The task here is to find the strain along the line at right angles to a shortest lattice vector under uniaxial stress at which Ga4SeS3 (single layer) has a band gap of 2.17 eV, allowing 0.01 eV either way. The calculations use LDA in GPAW with local orbitals. All structures come from an earlier relaxation with r2SCAN. For this question, I am limited to -1.6, -0.8, 0, +0.8 and +1.6 %.

I begin at 0 %, which gives 2.06 eV. The value so far is too low, but I do not yet know which way to go. A second run at +0.8 % gives 1.98 eV. From the last two runs, a straight line suggests about -1.10 %. I take -0.8 %, the nearest available setting, which gives 2.13 eV. Fitting a straight line through the two latest runs, I estimate -1.23 %. At -1.6 %, the closest setting available, the value is 2.17 eV. With this I have reached 2.17 eV within the tolerance, after four runs in all.

For reference, here are all the runs from this section, in the order I carried them out.

| strain (%) | band gap (eV) |
|---|---|
| 0 | 2.06 |
| 0.8 | 1.98 |
| -0.8 | 2.13 |
| -1.6 | 2.17 |